For Mg5Cd2O7 (I4/mmm), the biaxial strain in the (001) plane that gives an in-plane stress of 3.687 GPa, within 0.900 GPa, is sought with PET-MAD-S 1.6 calculations in UPET 0.3.1. Runs can be made at -3, -1.5, +1.5 and +3 % and at no other settings.

A first calculation at +3 % yields 7.029 GPa. So far the result is too high, and more stretching needs more tensile stress. The search therefore moves to -1.5 %: -4.782 GPa.

A straight line through the last two runs reaches the target at about +1.7 %. The nearest available setting, +1.5 %, gives 3.961 GPa. The result lies within tolerance, and the search is complete after three runs.